Searching among crystals that contain aluminium for a given formation energy

The task is to find which of 10 crystals that contain aluminium has a formation energy of -1.034 eV/atom, within 0.030 eV/atom. The formation energy is calculated with PET-MAD-S 1.6 in UPET 0.3.1, one candidate at a time. The following table lists the known mean atomic mass of every candidate.

| candidate | structure | mean atomic mass (u) |
|---|---|---|
| Al3Ga2InN6 | P31m | 34.94 |
| Al4As3P | P-4m2 | 45.46 |
| AlGa2BiAs2 | I-4m2 | 87.54 |
| Al5InSbAs3P2 | Cm | 54.85 |
| Al2GaInN4 | I-42m | 36.82 |
| YAl2InN4 | P2/m | 39.21 |
| Al3GaB2N6 | P31m | 21.36 |
| Al2Ga4SbN5 | Pm | 43.72 |
| Y3Sc2AlN6 | P3m1 | 38.97 |
| Hf4Al2CN | P-3m1 | 99.24 |

Within crystals that contain aluminium, earlier results show a higher mean atomic mass mostly paired with a higher formation energy, and this is what guides the choice here.

First we calculate Al4As3P, which gives -0.640 eV/atom.

Too high. Following the rule of thumb, we choose Al3GaB2N6, whose mean atomic mass of 21.36 u is lower, and find -1.167 eV/atom.

Joining the last two results by a straight line, we expect the target at a mean atomic mass of about 27.44 u. Among those left, Al3Ga2InN6 (34.94 u) is nearest and gives -1.038 eV/atom.

Its result lies within the tolerance of the target, so this is the crystal sought, found after three runs.